Calculations with revPBE+D3(BJ) in SIESTA are used to locate the strain along [11-20] under uniaxial stress at which Ga3InSe4 (P3m1) has a uniaxial stress of -0.75 GPa, within 0.20 GPa. Calculations are available only at -2.4, -1.2, +1.2 and +2.4 %.

Beginning at +2.4 %, the calculation returns 1.65 GPa. It is known that more stretching needs more tensile stress. Given a result that is too high, the search continued with -1.2 %, which gave -0.83 GPa. The result is close enough to -0.75 GPa to lie within the tolerance, so the search stops here.